Using PBE in VASP, we calculate the volume per atom of 10 crystals of space group P6/mmm that contain tin one by one until one reaches 16.6 Å³ within 0.2 Å³.

Each candidate comes with a known mean atomic mass, listed below.

```
candidate    mean atomic mass (u)
BaSn5                      121.81
Mn6ZnSn6                    85.17
FePdSn2                     99.92
YMn6Ge2Sn4                  79.89
LaRu3Sn2                   113.26
TaCr6Ge4Sn2                 78.53
TmMn6Sn6                    93.14
TmFe6Sn6                    93.56
LaFe3Sn2                    90.64
MgMn6Sn6                    82.01
```

Earlier results for crystals of space group P6/mmm that contain tin show that those with a higher mean atomic mass mostly have a larger volume per atom. This guides the choice of candidates.

For LaFe3Sn2, the first candidate, we obtain a volume per atom of 19.5 Å³. Too high. The next candidate, MgMn6Sn6, has a lower mean atomic mass (82.01 u) and yields 17.7 Å³. Since the value lies above the target, we choose a lower mean atomic mass and calculate TaCr6Ge4Sn2 (78.53 u), which gives 15.0 Å³. From a linear estimate, the target lies at a mean atomic mass of about 80.59 u. Among the candidates left, YMn6Ge2Sn4 is closest with 79.89 u, giving 16.6 Å³. This crystal is the one the search looks for, so it ends here.